The aim is to find the pressure at which the lattice parameter a of Sr2HfSnO6 (P4/mmm) reaches 4.0182 Å, within 0.0060 Å. This is determined by calculations with PBE in GPAW. Runs can be performed at 0, 4, 8 and 16 GPa, and at no other setting.

At 4 GPa, the first run yields 4.1057 Å.

It is known that pressure usually shortens the lattice parameters. As the value was too high, the search moved to 16 GPa, and the result was 4.0221 Å. This lies within the tolerance of the target value, and the search ends here.